We sought the share of Se replaced by S at which the density of GeSe2 (I-42d) reaches 4.1 g/cm³, within 0.1 g/cm³, using PBEsol calculations in VASP 6.6.1. Runs are available at 0, 25, 50, 75 and 100 % and at no other settings.

At 0 %, the calculated value is 4.8 g/cm³. Since the first run was made at an extreme setting and the value obtained was too high, the remaining settings all lie on one side. Of these, 25 % is the next, and it gives 4.4 g/cm³. From the last two runs, a linear estimate puts the target at approximately 44 %. At 50 %, the closest available setting, the value is 4.0 g/cm³. This lies within the tolerance, and the search ends here.

A full record of the runs, in the order in which they were made, is given below.

| share replaced (%) | density (g/cm³) |
|---|---|
| 0 | 4.8 |
| 25 | 4.4 |
| 50 | 4.0 |